At what pressure does the lattice parameter a of AgI (wurtzite) come to 4.65 Å, within 0.01 Å? Calculations with r2SCAN in VASP 6.6.1 answer this. Values exist only at 0, 1, 2 and 4 GPa, with no intermediate settings.

A first calculation at 2 GPa yields 4.55 Å. The result is too low, and because pressure usually shortens the lattice parameters, the correction points toward 0 GPa. The run there gives 4.65 Å. This is within the tolerance of the target, and the search ends.